**Looking through gallium-doped crystals that contain nitrogen for the right maximum gap near the Fermi level**

The search ran over 11 gallium-doped crystals that contain nitrogen, looking for a maximum gap near the Fermi level of 0.785 eV within 0.100 eV. Candidates were calculated one after another with PBE in VASP.

Earlier calculations had already given us the distance to the site's neighbours of all the candidates. They are listed here.

| candidate | crystal structure | defect | mean distance to neighbours (Å) |
|---|---|---|---|
| SiGe2Sn3N8 | Imm2 | Ga-doped, cell of 28 atoms | 2.13 |
| ZnSiN2 | R3m | Ga-doped, −1% biaxial strain in the (0001) plane, cell of 28 atoms | 1.94 |
| Si2GeN4 | Cc | Ga-doped, cell of 28 atoms | 1.91 |
| SiGe5N8 | Pm | Ga-doped, cell of 28 atoms | 1.91 |
| Si3Ge3N8 | R-3m | Ga-doped, cell of 28 atoms | 2.04 |
| YAl3N4 | C2/m | Ga-doped, cell of 32 atoms | 2.19 |
| LiSi2N3 | Cmc2_1 | Ga-doped, cell of 36 atoms | 1.91 |
| Mg4Si3SnN8 | C2 | Ga-doped, cell of 32 atoms | 1.98 |
| Si3Ge2SnN8 | C2 | Ga-doped, cell of 28 atoms | 1.93 |
| Mg2SiSnN4 | I-4 | Ga-doped, cell of 32 atoms | 1.98 |
| CaCN2 | R-3m | Ga-doped, cell of 32 atoms | 1.73 |

Earlier work on gallium-doped crystals that contain nitrogen had shown that a larger distance to the site's neighbours mostly meant a smaller maximum gap near the Fermi level, so we chose accordingly.

We started with Ga-doped Si3Ge3N8, which gave 1.535 eV.

Since the result was above the target, we moved to a larger distance to the site's neighbours and took Ga-doped SiGe2Sn3N8 (2.13 Å), which gave 0.759 eV.

That result met the target, and we were done after two runs.